To find the biaxial strain in the (0001) plane at which ZrHfAl4C5 (R3m) has a mean nearest-neighbour distance of 2.102 Å (within 0.002 Å), I ran a series of PBEsol calculations with VASP. We can run the calculation at -2.4, -1.2, 0, +1.2 and +2.4 % and at no other setting.

Starting at 0 %, the calculation yields 2.080 Å.

At this point the result is too low. We know that stretching a crystal usually moves its atoms apart, so the search moves to +1.2 %, and that run gives 2.090 Å.

A straight line through the last two runs reaches the target at about +2.6 %. The nearest available setting is +2.4 %, which gives 2.101 Å.

The result is within the tolerance, which ends the search after three runs.